At what biaxial strain in the (010) plane does the effective hole mass of Al2GaInO6 (Cm) reach 2.738 mₑ, within 0.010 mₑ? Calculations with LDA in SIESTA were used to find out. Calculations are available only at the following settings: -1.5, -0.75, 0 and +0.75 %.

A first calculation at 0 % yields 2.761 mₑ. That is too high, and one run alone does not show which way to move, so a second run was made at +0.75 %. It gives 2.901 mₑ.

That moved away from the target. Going the other way, to -1.5 %, gives 2.671 mₑ. A straight-line estimate through the last two runs lands at about -0.84 %. Since -0.75 % is the nearest available setting, that was run next, giving 2.734 mₑ. The search is finished: the result lies within the tolerance, reached in four runs.